### Which of the crystals of two elements has the wanted maximum zone-centre phonon frequency without LO shift?

LDA calculations in Quantum ESPRESSO, done one candidate at a time, are used to find which of 10 crystals of two elements has a maximum zone-centre phonon frequency without LO shift within 20.00 cm⁻¹ of 666.12 cm⁻¹.

The following table collects the mean nearest-neighbour distance of the candidates, as obtained in earlier calculations.

| candidate | structure | mean nearest-neighbour distance (Å) |
|---|---|---|
| CdO | rock salt | 2.3245 |
| K2Se | antifluorite | 3.2170 |
| LiBr | rock salt | 2.6547 |
| HfO2 | I4_1/amd | 2.0400 |
| TaN | rock salt | 2.1683 |
| TiO2 | I4_1/amd | 1.9140 |
| InAs | zinc blende | 2.6111 |
| YHg | CsCl type | 3.1389 |
| TiGe3 | I4/mmm | 2.6680 |
| LaZn | CsCl type | 3.1527 |

Among crystals of two elements, a larger mean nearest-neighbour distance has mostly gone with a lower maximum zone-centre phonon frequency without LO shift in earlier results. This guides which candidate to try next. The first candidate is K2Se, and its maximum zone-centre phonon frequency without LO shift comes out as 136.38 cm⁻¹. Since the result is below the target, the next candidate should have a smaller mean nearest-neighbour distance. We choose HfO2 (2.0400 Å), which gives 670.82 cm⁻¹. This crystal meets the target within the tolerance, and no further candidates need to be checked.